# How we picked a crystal by its density of states near the Fermi level from crystals that contain niobium

Among 13 crystals that contain niobium, we looked for a crystal whose density of states near the Fermi level came to 0.560 states/eV per atom, to within 0.030 states/eV per atom, running PBEsol in GPAW for one candidate at a time. Here is the mean nearest-neighbour distance for each candidate, as known from earlier calculations.

| candidate | structure | mean nearest-neighbour distance (Å) |
|---|---|---|
| Ta2NbPO2 | Pm | 2.187 |
| NbVPC | R3m | 2.200 |
| TaNb2C3 | I4/mmm | 2.209 |
| NbCo3Cu3Ru | P-4m2 | 2.555 |
| Ti2NbRu3 | P4/mmm | 2.646 |
| TaNbC | P3m1 | 2.178 |
| NbCrSe2 | P-6m2 | 2.480 |
| NbMo | P2/m | 2.695 |
| HfNbC2 | P4/mmm | 2.259 |
| Sr2TiNbO6 | I4/m | 2.112 |
| ZrNbW | Imma | 2.852 |
| TaNbW2 | C2/m | 2.771 |
| NbSi3C4 | P3m1 | 1.927 |

We relied on a trend from earlier results for crystals that contain niobium: a larger mean nearest-neighbour distance mostly came with a higher density of states near the Fermi level.

We started with ZrNbW, which gave 1.018 states/eV per atom.

That was too high, so the next crystal had a smaller mean nearest-neighbour distance. It was HfNbC2, with 2.259 Å, and it gave 0.298 states/eV per atom.

Going by a straight line through the two latest results, we wanted a mean nearest-neighbour distance near 2.475 Å. That pointed to NbCrSe2, with 2.480 Å, which gave 0.395 states/eV per atom.

It was too low, so we went for a crystal with a larger mean nearest-neighbour distance. That was Ti2NbRu3, at 2.646 Å, and it came out at 0.555 states/eV per atom.

That result met the target, and we were done after four runs.